## Adjusting shear strain between [110] and [001] to reach a chosen band gap in GaAs (zinc blende)

The task was to determine at which shear strain between [110] and [001] GaAs (zinc blende) has a band gap of 0.84 eV to within 0.05 eV. I answered it with G0W0@PBE runs in VASP 6.6.1. All structures used here had first been relaxed with PBEsol. The available settings are limited to 0, +2.25, +4.5 and +6.75 %, and I have no runs at any other value.

I started at 0 % and obtained 1.22 eV. Because the first result was too high at the extreme setting, only one side of the range is left to search. I took +2.25 % next and obtained 1.09 eV.

A straight line through the last two runs reaches the target at about +6.6 %. The nearest available setting is +6.75 %, which gave 0.27 eV. The linear estimate from the two latest runs is +3.6 %. Taking the nearest setting, +4.5 %, I obtained 0.82 eV. The result lies within the tolerance of the target, so no further runs are needed.